## Finding the biaxial strain in the (001) plane that sets the density of Ti2N (I4_1/amd)

We look for the biaxial strain in the (001) plane that brings the density of Ti2N (I4_1/amd) to 5.02 g/cm³. A deviation of 0.01 g/cm³ is allowed. The method is GFN1-xTB, in tblite. Runs are possible only at -2.4, -1.6, -0.8 and 0 %.

The calculation at 0 % comes first. It gives 4.96 g/cm³. The value so far is too low. We know that stretching a crystal usually lowers its density. So the next setting is -0.8 %. It gives 4.99 g/cm³. A linear estimate from the last two runs gives about -1.60 %. The closest setting we can use is -1.6 %. The result is 5.02 g/cm³. The result is close enough to 5.02 g/cm³. The search ends after three runs.

For reference, the table below shows each run in turn.

| strain (%) | density (g/cm³) |
|---|---|
| 0 | 4.96 |
| -0.8 | 4.99 |
| -1.6 | 5.02 |